Locating the pressure at which WAsBr (P-6m2) attains a prescribed density

For WAsBr (P-6m2), the aim is to find the pressure at which the density comes to 10.234 g/cm³ within 0.040 g/cm³. Calculations with PBE+D3(BJ), carried out in VASP, settle the matter. The search is confined to the settings 0, 1.5, 3 and 6 GPa, since these are the only ones at which a run can be made.

The search opens with a run at 0 GPa, which gives 9.777 g/cm³. It is known that pressure raises the density. With the current value too low, this fixes the side on which the search must continue, and the run with 1.5 GPa returned 10.014 g/cm³. On a linear estimate based on the last two runs the target lies at roughly 2.9 GPa. Of the settings available, 3 GPa comes closest, and there the result is 10.217 g/cm³. The value is within the tolerance, so the search stops at this point.